## Setting the mean nearest-neighbour distance of W4Te5Se3 (Pm) through adjustment of the biaxial strain in the (001) plane

Using VASP with r2SCAN+D3(BJ), a series of runs is made to locate the biaxial strain in the (001) plane at which the mean nearest-neighbour distance of W4Te5Se3 (Pm) matches 2.6617 Å to within 0.0005 Å. Runs may be carried out at 0, +0.5, +1 and +1.5 %, and at no other settings.

Starting at 0 % yields 2.6525 Å. It is known that stretching a crystal usually moves its atoms apart. With the present value too low, the search therefore moves to +1 %, which returns 2.6591 Å. A straight line through the last two runs reaches the target at about +1.39 %. The nearest available setting is +1.5 %, which gives 2.6617 Å. The result is within tolerance, which concludes the search.